This memo describes a search among 15 crystals that contain sulfur for one with a density of 4.35 g/cm³, within 0.20 g/cm³. Candidates are calculated one by one with MACE-MPA-0 in MACE. Known values of the mean atomic mass for the candidates are as follows.

```
candidate   structure  mean atomic mass (u)
Na2TaNbS6          R3                  51.2
Hf2Sn2SeS7         P1                  74.8
TiPbS3           Amm2                  70.2
Li2Al2SeS3         C2                  30.4
CdZnS2          I-42d                  60.5
SnAs2Te2S2      I-4m2                  84.0
KSbS2            C2/c                  56.2
In6GeS          P-6m2                  99.2
Pt3SnPbTeS        R3m                 153.0
SrPbS2O8       Pmc2_1                  40.6
Zn2SO            P3m1                  44.7
MgHg3S2O2        P3m1                  90.3
MnSO4            Cmcm                  25.2
CoCuS2           R-3m                  46.6
Sc2PbS4          Pnma                  60.8
```

Within crystals that contain sulfur, earlier results show a higher density for most of those with a higher mean atomic mass. This serves as a guide in choosing among the candidates.

The initial candidate is Li2Al2SeS3, which gives 2.40 g/cm³.

The result lies below the target, so Sc2PbS4 is taken next because of its higher mean atomic mass of 60.8 u. It gives 4.60 g/cm³.

Using a linear estimate from the last two results, the target corresponds to a mean atomic mass of about 57.3 u. KSbS2 is closest with 56.2 u, and its calculation yields 2.98 g/cm³.

Since the result falls short of the target, the next candidate should have a higher mean atomic mass. This is CdZnS2 (60.5 u), which gives 4.37 g/cm³.

This crystal matches the target of 4.35 g/cm³ within the tolerance. The search ends after four runs.